Which of 10 crystals of two elements has a transverse speed of sound of 4.172 km/s, within 0.100 km/s? The transverse speed of sound is calculated for one candidate at a time, with PET-OMAD-S in UPET. Known mean atomic mass of each candidate:

```
candidate	structure	mean atomic mass (u)
PtTe2	CdI2 type	150
VPt	Pmma	123
V2Al	I4/mmm	43
Si9Ge	I-4	33
Ti2W3	C2/m	129
K2Te	antifluorite	69
WSn2	P6_222	140
WO3	P6/mmm	58
Pt5Mo	P-62m	179
LiMg	CsCl type	16
```

For crystals of two elements, earlier results link mean atomic mass and transverse speed of sound. A higher mean atomic mass mostly means a lower transverse speed of sound. The next candidate is chosen on that basis.

The first candidate is Pt5Mo. Its transverse speed of sound comes out as 1.987 km/s.

That is too low. Next comes a crystal with a lower mean atomic mass: WO3, at 58 u. It gives 4.169 km/s.

This crystal fits. The search is complete after two runs.